Which biaxial strain in the (0001) plane gives NbW2C2N (P3m1) the wanted density

The target was a density of 12.572 g/cm³ for NbW2C2N (P3m1), within 0.030 g/cm³, reached by varying the biaxial strain in the (0001) plane. The calculations used PET-OMat-S in UPET. Runs were possible only at 0, +1, +2 and +3 %.

The first run, at 0 %, gave 12.780 g/cm³. The value so far was too high. Since stretching a crystal usually lowers its density, the next run used +1 %, which gave 12.576 g/cm³. As this lay within the tolerance, the search stopped here, having used two runs.